Problem: find a crystal among 11 films that contain aluminium with a band gap of 1.296 eV, within 0.060 eV. Method: calculate the band gap with r2SCAN in the unnamed code, candidate by candidate. From earlier calculations we know the mean nearest-neighbour distance of each candidate. These values are collected below.

```
candidate          crystal structure                     film  mean nearest-neighbour distance (Å)
Al5Ni2Cu3(010)                    Cm                    6.0 Å                               2.4227
Al3Ni2Au3(110)                  P4mm                   11.5 Å                               2.5428
ZnAl4As4Se(11-20)                R3m                    6.0 Å                               2.4097
ZnAlInO4(11-20)                  R3m                    6.6 Å                               1.8961
Al2Ga2AsP3(010)                   Cm                    9.8 Å                               2.3509
Al2GaP3(11-20)                  P3m1                    9.7 Å                               2.3393
MgAl2Cu(001)                    Cmcm                   14.1 Å                               2.5255
Ti3Al2Mo5(010)                     –  12 Å, Al at the surface                               2.6498
AlInSbN(11-20)                  P3m1                    7.7 Å                               2.0976
AlAgO2(10-10)               P6_3/mmc                    5.0 Å                               1.8983
Al2CuAsSe2(100)                I-4m2                    9.9 Å                               2.3942
```

In films that contain aluminium, as earlier results show, the band gap is mostly smaller where the mean nearest-neighbour distance is larger. This points to which candidate to take.

1. First, ZnAl4As4Se(11-20) is calculated. The result is 0.719 eV.
2. This is too low, so the next candidate should have a smaller mean nearest-neighbour distance: Al2GaP3(11-20), with 2.3393 Å. It gives 1.342 eV.

No further crystals need to be checked, since this one is within the tolerance of the target.